The strain along [110] under uniaxial stress that gives AlBSb2 (P-4m2) a chosen volume per atom

The target is a volume per atom of 23.93 Å³ for AlBSb2 (P-4m2), within 0.01 Å³. The setting to vary is strain along [110] under uniaxial stress. Each run uses MACE-MPA-0 in MACE 0.3.16. The settings at which a calculation may be performed are restricted to -1.2, 0, +1.2 and +2.4 %.

Start at −1.2 %. The result is 23.68 Å³.

So far the result was too low. It is known that stretching a crystal usually gives it more volume. That pointed to 0 % as the next setting. The run gave 23.76 Å³.

A linear estimate puts the target near +2.5 %. The nearest setting available is +2.4 %. There the result is 23.92 Å³.

The target is met within the tolerance. That ends the search after three runs.

All runs are collected in the table below. The order is the order of calculation.

| strain (%) | volume per atom (Å³) |
|---|---|
| −1.2 | 23.68 |
| 0 | 23.76 |
| 2.4 | 23.92 |